Identifying a crystal with a prescribed mean nearest-neighbour distance among crystals that contain selenium

We searched among 14 crystals that contain selenium for one with a mean nearest-neighbour distance of 2.37 Å, within 0.01 Å, calculating the mean nearest-neighbour distance with PBE+D3(BJ) in VASP for one candidate at a time. As a guide to the search, the table below lists the mean atomic mass of each candidate, which is already known.

```
candidate,structure,mean atomic mass (u)
WMoSe3S,Cm,91.5
Ga3InSe2S2,P3m1,68.3
Ti3Te2Se4,P-3m1,79.4
Ta2Se,P4/nmm,147.0
Al2Ga4Se3S3,Cm,55.5
Mo2SeS3,Pmm2,61.2
SnSeS,P2/m,76.6
TiVSe3S,Pm,61.3
Mo4TeSeS6,P3m1,65.2
Mg3SeS2,P-3m1,36.0
Zn5CdSe6,Amm2,76.1
Mo4SeS7,Cm,57.3
Nb4Se5S3,P3m1,71.9
Sn4Te2Se3S3,Pm,88.6
```

Since earlier results for crystals that contain selenium show that a larger mean nearest-neighbour distance is mostly found where the mean atomic mass is higher, the search was directed accordingly.

The initial calculation, for Mo4SeS7, gives 2.41 Å. This is above the target, so we turned to a crystal with a lower mean atomic mass, namely Al2Ga4Se3S3 (55.5 u), which gives 2.36 Å. This candidate is accordingly the crystal in question, which brought the search to an end.